Target: a minimum direct gap of 1.44 eV, within 0.10 eV, among 13 crystals that contain germanium. Candidates are run one by one with WC in GPAW 26.7.0. The structures used here were relaxed with PBEsol in advance. Already available for all candidates is the mean atomic mass:

| candidate | mean atomic mass (u) |
|---|---|
| GeSn3O8 (I-42m) | 46.40 |
| SiGeO4 (Pmn2_1) | 27.45 |
| Si2Ge3SnN8 (Pm) | 36.06 |
| Ti2GeO6 (C2) | 29.37 |
| SiGeSn2O8 (Cmm2) | 38.84 |
| Li2WGeO6 (P4/m) | 36.63 |
| Li2GeO3 (Cmc2_1) | 22.42 |
| TiGeO4 (Pmn2_1) | 30.75 |
| Ge3SnO8 (C2/m) | 38.72 |
| SiGe (Pmma) | 50.36 |
| CdGeO3 (R-3c) | 46.61 |
| Li4GeO4 (Cmcm) | 18.27 |
| Si2GeSnO8 (Cmm2) | 31.29 |

The choice is guided by earlier results for crystals that contain germanium: where the mean atomic mass is higher, the minimum direct gap is mostly smaller.

Calculated first, TiGeO4 has a minimum direct gap of 1.62 eV. The result exceeds the target, so the search moves to a higher mean atomic mass: Si2GeSnO8 (31.29 u) yields 2.17 eV. Si2GeSnO8 goes the wrong way despite its mean atomic mass. Other factors count too, and the search continues. To bring the value down, we take Li2WGeO6, which has a higher mean atomic mass (36.63 u). This gives 2.23 eV. For Li2WGeO6, the result moved away from the target. Mean atomic mass does not tell the whole story, so the search continues. Since the result is too high, we choose GeSn3O8, whose mean atomic mass of 46.40 u is higher. The calculation gives 0.89 eV. A linear estimate gives a mean atomic mass of about 42.39 u. The closest remaining candidate is SiGeSn2O8, at 38.84 u, with 1.43 eV. This crystal is the one looked for, found after five runs.